We want the shear strain between [11-20] and [1-100] that brings the minimum direct gap of Zn6CdHgS8 (P3m1) to 0.76 eV, to within 0.01 eV. Calculations with PBEsol in GPAW are used to find it. Runs are limited to 0, +2.25, +4.5 and +6.75 %, and no other setting can be chosen.

A first run at 0 % yields 0.84 eV. With the first result too high and the first setting already at the edge of the range, there is only one direction left to search. Running +2.25 % next gives 0.80 eV. Fitting a straight line to the last two runs places the target at about +4.5 %. We take +4.5 %, the nearest available setting, which yields 0.75 eV. The result is within the tolerance, which ends the search.

The following table gives each run from the steps above, in the order in which they were made.

```
strain (%)	minimum direct gap (eV)
0	0.84
2.25	0.80
4.5	0.75
```